The question here is at which biaxial strain in the (001) plane the strain normal to the plane of Al3Cu4 (C2/m) reaches −1.3 %, within 0.3 %. I answered it with PBEsol calculations in VASP. I could run the calculations only at the following settings: -2, -1, +1 and +2 %.

My first calculation was made at +2 % and gave −3.2 %.

It is known that a crystal that is stretched in a plane usually gets thinner across it. Because the current value was too low, this pointed to +1 % as the next setting, and the run there gave −1.3 %.

This is within the tolerance, so the search ended there after two runs.